# Tuning the volume per atom of Ac4LiHgGe2 (R-3m) through the strain along [0001] under uniaxial stress

For Ac4LiHgGe2 (R-3m), the strain along [0001] under uniaxial stress is varied until the volume per atom reaches 29.723 Å³ within 0.020 Å³. Each run is a PBEsol calculation in the unnamed code. The data set covers 0, +1, +2 and +3 % and no intermediate settings.

A first calculation at 0 % yields 29.492 Å³. The value so far is too low. Since stretching a crystal usually gives it more volume, the next run uses +2 %, which gives 29.724 Å³. This is within the tolerance, so the search ends here.